For MgGeO3 (C2/c), the pressure was varied to bring the lattice parameter c to 5.1728 Å, within 0.0040 Å. Each run was a PBE calculation in VASP. For this question, the available settings were 0, 1.5, 3, 4.5 and 6 GPa, and each run used one of these values.

The first setting tried was 3 GPa, and the result was 5.1889 Å. At this point the value was too high. From physics, pressure usually shortens the lattice parameters. Following this, 4.5 GPa was run next and gave 5.1716 Å. Since this lay within the tolerance, no further runs were needed, and two runs had been made in total. By interpolating between the runs, I estimated that exactly 5.1728 Å would be reached at about 4.40 GPa.